**Determination of the thickness of a film with (001) faces that yields a prescribed band gap in Mg2ZnO3 (Immm)**

The thickness of a film with (001) faces at which the band gap of Mg2ZnO3 (Immm) reaches 2.925 eV, within 0.020 eV, is sought here by calculations with HSE06 in the unnamed plane-wave code. The crystal structures had previously been relaxed with PBE. The settings considered here are restricted to 4.5, 9.1, 13.6 and 18.2 Å.

The search is begun at 9.1 Å, where 2.784 eV is found. This value is too low, and a single run does not show in which direction to proceed, so a second run is made at 18.2 Å. It gives 2.915 eV. With this value, the target of 2.925 eV is met within the tolerance, so the search was ended after two runs.